# Target effective electron mass in crystals of four elements

The question is which of 13 crystals of four elements has an effective electron mass of 0.567 mₑ, within 0.020 mₑ. The effective electron mass is calculated with PBE in VASP, one candidate after the other. The following table gives the known band gap of the candidates. All values are from earlier calculations.

| candidate | band gap (eV) |
|---|---|
| Rb6ScAlO6 (Cm) | 2.5 |
| Sc2Al3GaN6 (P4mm) | 0.7 |
| Ba2YCu5S6 (C2/m) | 0.9 |
| Li2HClO (Pnma) | 5.2 |
| Nb2VSbO10 (Pm) | 0.8 |
| Mg8Te3SeS4 (P3m1) | 1.7 |
| SrMgTeSe (R3m) | 1.8 |
| AlGa4As4P (Cm) | 0.7 |
| AlGaIn2Se6 (Cm) | 0.5 |
| Mg4Te2SeS (I4/mmm) | 0.9 |
| BaTiSO2 (P4/mmm) | 0.6 |
| Ba2SrZr3O9 (Cmmm) | 3.2 |
| MnZnCd2Se4 (Cm) | 0.3 |

For crystals of four elements, earlier results link the two properties. Those with a larger band gap mostly have a larger effective electron mass. The next candidate is chosen on this basis.

1. First candidate: Mg8Te3SeS4. Result: 0.237 mₑ.
2. This falls short. The next candidate, Rb6ScAlO6, has a larger band gap of 2.5 eV. Its result is 0.424 mₑ.
3. Linear estimate: a band gap of about 3.1 eV. Nearest remaining candidate: Ba2SrZr3O9 (3.2 eV). Result: 0.501 mₑ.
4. Below the target, so we move to a larger band gap. Li2HClO has 5.2 eV and gives 0.576 mₑ.

This is the crystal the search looked for.